Reaching a set mean nearest-neighbour distance in Ta (bcc) by changing the pressure

For Ta (bcc), which pressure brings the mean nearest-neighbour distance to 2.868 Å, within 0.004 Å? We calculate it with SevenNet-0, using SevenNet. The settings we can actually compute are 0, 4, 8 and 12 GPa, and no others.

The first calculation is at 4 GPa, and it gives 2.857 Å. The current value is too low, and pressure usually brings the atoms closer together. So the next run uses 0 GPa. The result is 2.876 Å. Between 0 GPa and 4 GPa, which are neighbours, the result passes through 2.868 Å. Still, neither run is within the tolerance. We report 0 GPa as the closest, at 2.876 Å. A straight line between the two points gives about 1.7 GPa for the target.